LuTlS2 (R-3m): the strain along [0001] under uniaxial stress is sought at which the density equals 7.65 g/cm³ within 0.01 g/cm³. Runs use PBEsol in GPAW. Runs are available only at -1, 0, +1 and +2 %.

The search begins at 0 %, with a result of 7.68 g/cm³.

Current result: too high. Because stretching a crystal usually lowers its density, the search moves to +1 %. Result: 7.65 g/cm³. The target was 7.65 g/cm³. This result is within tolerance, and the search stops here.